The task is to find, among 11 crystals of four elements, a crystal with a mean nearest-neighbour distance of 2.1430 Å within 0.0200 Å. We use PET-MAD-S 1.6 in UPET 0.3.1 and treat the candidates one by one.

The following table lists the mean atomic mass of each candidate, which is known beforehand.

```
candidate,structure,mean atomic mass (u)
ScV2IN2,P-6m2,50
CdHgC2N4,R-3m,49
NaAlMo2O8,P2,31
Zn4HgSe2S3,Cm,72
ZrMoCN,R3m,53
Sc2GaInO6,P-3m1,37
Ba2LaCu3O7,Pmmm,55
Na4Au2SbAs,Amm2,85
AlGa2P2N,Imm2,40
WSiGe2O8,Immm,40
Ta3VWC5,Imm2,84
```

For crystals of four elements, previous results indicate that mean atomic mass and mean nearest-neighbour distance mostly rise together, so that a higher mean atomic mass points to a larger mean nearest-neighbour distance. This serves as a guide in the search.

We take ZrMoCN first and obtain a mean nearest-neighbour distance of 2.2101 Å. Since the result exceeds the target, the next candidate has a lower mean atomic mass. We take CdHgC2N4 (49 u) and find 1.5201 Å. This result is too low, so we turn to a crystal with a higher mean atomic mass: ScV2IN2, whose mean atomic mass is 50 u. It gives 2.1461 Å. The result meets the target of 2.1430 Å, so this crystal is the one sought.